Calculations with PBEsol in the unnamed plane-wave code were used to determine at which share of Ca replaced by Mg the density of Ca4LiB3N6 (Im-3m) comes to 2.66 g/cm³, within 0.01 g/cm³. Runs are available at 0, 25, 50, 75 and 100 % and at no other settings, which means the setting in question can only be one of these.

The search begins at 0 %, where the result is 2.70 g/cm³.

The first run sat at one end of the available settings, and its value came out too high. That left settings on one side only, so the search moved to 50 %, which gave 2.68 g/cm³.

From a straight line through the last two runs, the target should be reached at about 100 %. The next run is therefore made at 100 %, the nearest setting available, and gives 2.53 g/cm³.

Because the target lies between the values found at 50 % and 100 %, the next setting is 75 %, where the result is 2.66 g/cm³.

Since the value is within the tolerance, the search ends at this run, having used four runs in total.